Our goal here is a mean nearest-neighbour distance of 2.410 Å for Cu2ZnSnSe4 (I-4), within 0.001 Å. We vary the biaxial strain in the (001) plane and calculate each setting with PBEsol in VASP. The settings we can actually compute are -2, -1, 0, +1 and +2 %, and that is the full list.

At 0 %, our first calculation gives 2.421 Å. Right now we are too high. Here the physics helps: stretching a crystal usually moves its atoms apart. That points us to −2 %, which gives 2.410 Å. That is within the tolerance, so we stop here after two runs.